## Adjustment of strain along [100] under uniaxial stress to reach a target volume per atom in Ti3NbSi8 (Pmm2)

The aim is to determine at which strain along [100] under uniaxial stress the volume per atom of Ti3NbSi8 (Pmm2) reaches 14.189 Å³, within 0.010 Å³. This is addressed with calculations at the PBEsol level in GPAW 26.7.0. Calculations are available only at -2, -1, 0, +1 and +2 %.

A first calculation at +2 % yields 14.255 Å³. Stretching a crystal usually gives it more volume, as is known. As the value so far is too high, the search continues with +1 %, which produces 14.191 Å³. This lies within the tolerance, and no further runs are required.